# Reaching a target density in TiO2 (P6_222) by adjusting the share of Ti replaced by C

The question here is at which share of Ti replaced by C the density of TiO2 (P6_222) reaches 2.717 g/cm³, within 0.040 g/cm³. We answer it with PBEsol calculations in GPAW. The available settings are limited to 0, 33.3, 66.7 and 100 %.

The first run, at 33.3 %, gives 2.491 g/cm³.

Too low so far. To see which way the value moves, we make a second run at 100 %, which gives 3.018 g/cm³.

A straight line through the last two runs reaches the target at about 62 %. The nearest setting available is 66.7 %, which gives 2.727 g/cm³.

That is within the tolerance, so the search ends here.